Task: which of 11 crystals of two elements has a bulk modulus of 58.74 GPa, within 10.00 GPa? We calculate the bulk modulus with PBEsol in VASP 6.6.1, one candidate at a time. Earlier calculations provide one more number per candidate, the volume per atom. See the table.

```
candidate,volume per atom (Å³)
KBr (CsCl type),30.5
MgNi (CsCl type),13.6
TaPt (Pmma),15.9
CdSe (rock salt),22.4
GaPt (P2_13),14.7
GaTe (rock salt),24.5
Ru3W (Cu3Au type),13.9
MoN (P6_3mc),9.8
TiTc (CsCl type),14.4
ZrAl3 (Cu3Au type),16.9
Hf3Ti (Cu3Au type),20.3
```

For crystals of two elements, earlier results show that a larger volume per atom mostly goes with a lower bulk modulus. We use this to pick the next candidate. We start with CdSe. Its bulk modulus comes out as 72.02 GPa. The result is too high, so we go to a larger volume per atom. The next candidate is GaTe (volume per atom 24.5 Å³). We get 56.23 GPa. This value is close enough to 58.74 GPa. We have found our crystal.